Target: an electron affinity of 4.400 eV, within 0.200 eV. Candidates: 13 films with (110) faces. Method: SCAN in VASP, one candidate per run. The crystal structures had been relaxed with PBE before these calculations. Values of band gap for each candidate, from earlier calculations, are listed below.

```json
[
  {"candidate": "LiBiI4(110)", "crystal structure": "Imma", "film": "12.5 Å", "band gap (eV)": 2.046},
  {"candidate": "AlN(110)", "crystal structure": "zinc blende", "film": "4.7 Å", "band gap (eV)": 1.944},
  {"candidate": "NaBr(110)", "crystal structure": "rock salt", "film": "8.5 Å", "band gap (eV)": 4.392},
  {"candidate": "GaSb(110)", "crystal structure": "–", "film": "11 Å, Sb at the surface", "band gap (eV)": 0.459},
  {"candidate": "PbSe(110)", "crystal structure": "rock salt", "film": "15.4 Å", "band gap (eV)": 0.427},
  {"candidate": "AlCuS2(110)", "crystal structure": "I-42d", "film": "9.4 Å", "band gap (eV)": 1.716},
  {"candidate": "CsCl(110)", "crystal structure": "rock salt", "film": "22.5 Å", "band gap (eV)": 4.849},
  {"candidate": "SiO2(110)", "crystal structure": "C222_1", "film": "13.2 Å", "band gap (eV)": 2.008},
  {"candidate": "Si2N2O(110)", "crystal structure": "Cmc2_1", "film": "18.9 Å", "band gap (eV)": 4.192},
  {"candidate": "RbNaICl(110)", "crystal structure": "P4mm", "film": "12.9 Å", "band gap (eV)": 4.471},
  {"candidate": "TiSnO4(110)", "crystal structure": "I4_1md", "film": "9.5 Å", "band gap (eV)": 2.751},
  {"candidate": "LaOF(110)", "crystal structure": "half-Heusler", "film": "10.2 Å", "band gap (eV)": 4.250},
  {"candidate": "InSb(110)", "crystal structure": "–", "film": "9 Å, Sb at the surface", "band gap (eV)": 0.740}
]
```

Earlier results for films with (110) faces show that those with a larger band gap mostly have a smaller electron affinity. This guides the choice of candidates. AlN(110) is calculated first and gives 3.448 eV. Below target. Next is InSb(110), with a smaller band gap (0.740 eV). Result: 3.961 eV. The result falls short of the target. The next candidate has a smaller band gap: PbSe(110) (0.427 eV), which gives 4.273 eV. The result matches the target, which identifies this crystal as the one sought and ends the search.